This search looks for the strain along [010] under uniaxial stress at which the uniaxial stress of Al2InAs3 (C222) equals -0.47 GPa, with a tolerance of 0.07 GPa. The calculations are done with MACE-MPA-0+D3(BJ) in MACE 0.3.16. Results can be obtained at -1.6, -0.8, +0.8 and +1.6 %, but not at intermediate settings.

The first run, at -1.6 %, gives -0.66 GPa. So far the result is too low. It is known that more stretching needs more tensile stress. The search therefore moves to -0.8 %, which gives -0.33 GPa. No available setting reaches the target of -0.47 GPa within the tolerance. It lies between the results for the neighbouring settings -1.6 % and -0.8 %. The closer of these is -0.8 %, which gives -0.33 GPa. By linear interpolation, the target would be reached at about -1.14 %.